Which of 13 films that contain arsenic has a minimum direct gap of 1.569 eV, within 0.040 eV? Candidates are calculated one at a time with PBE in VASP. Earlier calculations already give the mean nearest-neighbour distance of every candidate, listed below.

| candidate | crystal structure | film | mean nearest-neighbour distance (Å) |
|---|---|---|---|
| Ga5Sb3As2(110) | – | 11 Å, As at the surface | 2.59 |
| LiCdAs(110) | half-Heusler | 6.7 Å | 2.69 |
| CdSiAs2(110) | I-42d | 8.5 Å | 2.43 |
| Li3Sc2AlAs3I3(10-10) | P31m | 6.0 Å | 2.62 |
| Al2In3SbAs4(11-20) | R3m | 4.3 Å | 2.54 |
| Al3GaAs3P(010) | Cm | 8.0 Å | 2.41 |
| Ga3AsP2(110) | – | 12 Å, As at the surface | 2.38 |
| Na4VSbAs4(010) | I222 | 7.0 Å | 2.64 |
| In2SbAs(11-20) | P3m1 | 6.8 Å | 2.71 |
| Ga2InSb2As(11-20) | P3m1 | 4.4 Å | 2.58 |
| GaIn2AsP2(010) | Imm2 | 8.3 Å | 2.50 |
| Ga2In3As4P(11-20) | R3m | 8.4 Å | 2.52 |
| Ga5As3P2(11-20) | R3m | 8.0 Å | 2.40 |

Within films that contain arsenic, earlier results mostly pair a larger mean nearest-neighbour distance with a smaller minimum direct gap. The selection follows this.

1. For Al3GaAs3P(010), the first candidate, the calculated minimum direct gap is 1.492 eV.
2. Since this falls short, a candidate with a smaller mean nearest-neighbour distance is chosen: Ga5As3P2(11-20) (2.40 Å), which returns 1.412 eV.
3. This goes the wrong way, with Ga5As3P2(11-20) further from the target than the previous candidate. More than mean nearest-neighbour distance matters here, and the search carries on. With the value too low, Ga3AsP2(110) comes next for its smaller mean nearest-neighbour distance of 2.38 Å, and it gives 1.556 eV.

This is the crystal we were looking for, so the search stops here.